For a set of 10 crystals that contain zinc, a candidate with a band gap of 0.679 eV, within 0.080 eV, was sought. The calculations were performed with GPAW and LDA, one candidate at a time. All calculations were performed on geometries previously relaxed with PBEsol.

The following table gives the known mean atomic mass for each candidate.

```
candidate	structure	mean atomic mass (u)
MgZnHg2S4	Pmm2	77.39
MgZnHg2Te4	Pmm2	125.16
ZnSe	P6_3mc	72.18
ZnSn3O4	Cmmm	60.69
MgZn2O3	P6_3mc	33.84
ZnSiO3	C2/m	28.29
MgZn3O4	P3m1	35.56
MgZn3O4	Pm	35.56
ZnAl2Se4	I-4	62.18
Mg5Zn3Cd2Te10	Pm	90.92
```

The choice of the next candidate was based on earlier results for crystals that contain zinc, according to which a higher mean atomic mass is mostly accompanied by a smaller band gap.

1. The search was started with ZnAl2Se4, giving 2.086 eV.
2. As the value was too high, Mg5Zn3Cd2Te10 was taken next because of its higher mean atomic mass of 90.92 u. A value of 1.186 eV was obtained.
3. The value being above the target, the next candidate was MgZnHg2Te4, which has a higher mean atomic mass (125.16 u). It gave 0.146 eV.

The search was ended without a match after three runs. From the results obtained and the rule used to guide the search, the wanted crystal would be expected to have a mean atomic mass between 90.92 u and 125.16 u, but none of the untried candidates falls within this interval. The closest value was found for Mg5Zn3Cd2Te10, at 1.186 eV.